Our goal here is a mean nearest-neighbour distance of 1.8835 Å for TiSi4C5 (R3m), within 0.0008 Å. We vary the pressure and calculate each setting with LDA in GPAW 26.7.0. We can only run calculations at 0, 2, 4 and 6 GPa, so those are the settings we have to work with.

Our first try is at 0 GPa, and it comes out at 1.8892 Å.

Right now we are too high. Here the physics helps: pressure usually brings the atoms closer together. That points us to 2 GPa, which gives 1.8836 Å. Close enough: the result sits within the tolerance, so the search ends here.